# KI (CsCl type): finding the biaxial strain in the (001) plane that gives the wanted band gap

The question here is which biaxial strain in the (001) plane gives KI (CsCl type) a band gap of 3.194 eV, within 0.010 eV. I calculated it with PBE in Quantum ESPRESSO 7.5. Runs are possible at 0, +1, +2 and +3 % and at no other settings.

First run: 0 %, result 3.283 eV. The next run uses +2 % and gives 3.112 eV. I chose it because the first run, made at the extreme setting, gave a result that was too high, so only settings on one side were left. The linear estimate from the last two points is about +1.0 %. I ran the closest available setting, +1 %, and got 3.198 eV. This meets the target of 3.194 eV within the tolerance, and I stopped after three runs.